The task is to find, among 11 films that contain tin, one with an electron affinity of 3.0 eV, to within 0.1 eV. Each candidate is calculated separately with PBEsol in GPAW. Values of the band gap for all candidates, known from earlier calculations, are given here.

```
candidate        crystal structure    film  band gap (eV)
Ge2SnPb(100)                Pmn2_1   4.4 Å           0.25
GeSn2C(11-20)                  R3m   3.9 Å           0.51
TlSn2SbO6(010)                Amm2   5.8 Å           2.70
Ge2SnSe3(010)                   Cm   4.0 Å           1.03
CdSnBiSb(11-20)                R3m   4.7 Å           0.56
Mg2SiSnN4(100)                 I-4  11.8 Å           0.19
Sn2PbS3(11-20)               P-3m1   8.2 Å           0.85
GeSnO4(010)                 P2_1/c   7.4 Å           1.07
Sn3PbO8(100)                  Cmmm  10.2 Å           0.56
CsRbSnF6(11-20)               P3m1   9.3 Å           5.10
SnS(010)                      Pnma  10.0 Å           0.77
```

Within films that contain tin, the electron affinity has mostly been smaller where the band gap is larger, according to earlier results. This rule, limited to films that contain tin, steers the choice of candidates.

The first candidate is CdSnBiSb(11-20), with an electron affinity of 4.2 eV. The value is too high. A larger band gap should help, so TlSn2SbO6(010) (2.70 eV) is next. Its result is 3.0 eV. This is close enough to 3.0 eV, so this crystal is the answer to the search.